GaInP2 (P-4m2): finding the biaxial strain in the (001) plane that gives a chosen density

For GaInP2 (P-4m2) I wanted the biaxial strain in the (001) plane at which the density reaches 4.345 g/cm³, within 0.010 g/cm³. I searched for it with rev-vdW-DF2 calculations in VASP. The settings are limited to -1.5, 0, +1.5 and +3 %, so any run has to use one of them.

My first run was at 0 %. It gave 4.416 g/cm³. The current value is too high. Stretching a crystal usually lowers its density, so I chose +1.5 % as the next setting. It gave 4.351 g/cm³. Since this lies within the tolerance, no further runs were needed. The search took two runs in total.